This search varies the biaxial strain in the (100) plane for Y2PCl3 (P4/mmm). The target is a volume per atom of 24.711 Å³, give or take 0.100 Å³. The calculations use PBEsol in VASP 6.6.1. The settings available for runs are -4.5, -3, -1.5 and 0 %, and no others.

First run: at 0 %, the value is 26.093 Å³. So far the result is too high. Since stretching a crystal usually gives it more volume, the next run uses -1.5 %. The result is 25.386 Å³.

By a linear estimate, the target lies at about -2.9 %. The next run is at -3 %, the nearest available setting. It yields 24.687 Å³. The tolerance is met, so the search ends. It took three runs in total.